Selecting films with (11-20) faces by their electron affinity

Calculations with PBE in VASP were used to find which of 12 films with (11-20) faces has an electron affinity of 3.378 eV, within 0.090 eV. We calculated one candidate at a time.

For each candidate, the band gap has been calculated previously. The values are collected below.

```
candidate            crystal structure                    film  band gap (eV)
LiCuCl2(11-20)                    P3m1                   7.8 Å            2.4
MgZrN2(11-20)                     R-3m                   8.0 Å            0.8
AlInHgO4(11-20)                    R3m                   8.4 Å            1.2
HgCdTe2(11-20)                     R3m                   7.1 Å            1.0
Al5Ga3In2N10(11-20)                  –  8 Å, In at the surface            1.2
BeGeAs2(11-20)                     R3m                   7.7 Å            0.3
ScH2Cl(11-20)                   P6/mmm                   7.1 Å            1.2
Y2SO2(11-20)                     P-3m1                   3.8 Å            2.7
Mg3HgSeS3(11-20)                  P3m1                   6.2 Å            2.1
In2SbAs(11-20)                     R3m                   6.8 Å            0.4
LaAlO3(11-20)                     R-3c                   8.1 Å            3.7
MgHgTeSe(11-20)                    R3m                   6.7 Å            1.4
```

For films with (11-20) faces, earlier results indicate that the electron affinity is mostly smaller where the band gap is larger. The choice of candidates follows this trend.

We started with Al5Ga3In2N10(11-20), which gave 3.920 eV. The last result exceeded the target. We therefore moved to a larger band gap and calculated Mg3HgSeS3(11-20) (2.1 eV), obtaining 3.772 eV. With the result above the target, we turned to Y2SO2(11-20), whose band gap of 2.7 eV is larger. It yielded 2.305 eV. Drawing a straight line through the last two results gives a band gap of about 2.3 eV for the target. We chose LiCuCl2(11-20), at 2.4 eV, and obtained 2.902 eV. The search ended without a match. Given the results so far and the rule that guided the search, the wanted crystal should have a band gap between 2.1 eV and 2.4 eV. None of the untried candidates falls within this interval. The closest result was that of Mg3HgSeS3(11-20), at 3.772 eV.